The question was at which pressure the lattice parameter c of WS3 (P6/mmm) came to 4.55 Å, within 0.01 Å. This was answered by PBEsol calculations in VASP 6.6.1. We could run the calculations at 0, 2, 4 and 6 GPa, and at no other settings.

First run at 0 GPa: 4.64 Å. Result too high. Because pressure usually shortens the lattice parameters, the search moved to 2 GPa, which returned 4.60 Å. From a straight line through the last two points, the target lay at about 4.5 GPa. At 4 GPa, the nearest available setting, the result was 4.57 Å. A straight line through the last two runs reached the target at about 5.3 GPa. The nearest available setting was 6 GPa, which gave 4.55 Å. That met the target within the tolerance. The search was closed after four runs.

The full list of runs, in order of execution, is given below.

```json
[
  {"pressure (GPa)": 0, "c (Å)": 4.64},
  {"pressure (GPa)": 2, "c (Å)": 4.60},
  {"pressure (GPa)": 4, "c (Å)": 4.57},
  {"pressure (GPa)": 6, "c (Å)": 4.55}
]
```